Finding the biaxial strain in the (001) plane that gives La2MgNi2 (P4/mbm) a chosen mean nearest-neighbour distance

For La2MgNi2 (P4/mbm), the mean nearest-neighbour distance should reach 2.7766 Å, within 0.0030 Å. The biaxial strain in the (001) plane needed is found with PBEsol in VASP. The choice is limited to -1, 0, +1 and +2 %, since runs are possible only there.

The first result, at 0 %, is 2.7947 Å.

So far the result is too high, and stretching a crystal usually moves its atoms apart. The search therefore continues with -1 %, giving 2.7777 Å.

The result is within the tolerance, and no further run is needed.